### Finding the strain along [010] under uniaxial stress that gives HfTi2VO8 (P2) a chosen transverse strain

Our target is a transverse strain of 0.4 % for HfTi2VO8 (P2), with a tolerance of 0.1 %. The setting we vary is the strain along [010] under uniaxial stress, and each run uses LDA in GPAW. Calculations are available only at the following settings: -2, -1, +1 and +2 %.

The first run, at +1 %, gives −0.4 %.

So far the result is too low, and a crystal that is stretched in one direction usually shrinks across it. The search therefore moves to −1 %, on the side that corrects this, and obtains 0.4 %. That is close enough to 0.4 % to fall within the tolerance, and the search stops after two runs.